## Which of the crystals that contain selenium has the wanted band gap

This entry searches 12 crystals that contain selenium for one whose band gap is 4.19 eV to within 0.10 eV. Candidates are calculated one after another with PBE0@PBE, using GPAW. All structures were first relaxed with PBEsol, and the properties were then calculated on those geometries.

Already known for all of them, the mean atomic mass is shown in the following table.

```
candidate     structure  mean atomic mass (u)
MgSe        zinc blende                  51.6
YAlSe3             Imma                  70.6
AgBiSe2            R-3m                 118.7
Cd2SeS               Cm                  84.0
MgZn2CdSe4           Pm                  72.9
Zn3CdSe4             Cm                  78.1
BaSeS3           P2_1/m                  62.5
W3MoSe12             P4                  99.7
Zn6Te5Se          P-4m2                  92.4
NaTlSb2Se4         C2/m                  98.3
Ba2SrSeO6           R-3                  53.7
CdPbSeS             R3m                 107.7
```

For crystals that contain selenium, earlier calculations indicate that where the mean atomic mass is higher, the band gap is mostly smaller. This trend steers the search. The search opens with MgZn2CdSe4, for which the result is 2.98 eV. As the result is too low, the search moves to a lower mean atomic mass and takes MgSe (51.6 u), which comes out at 4.25 eV. The search ends with MgSe, whose result of 4.25 eV is within the tolerance. It took two runs.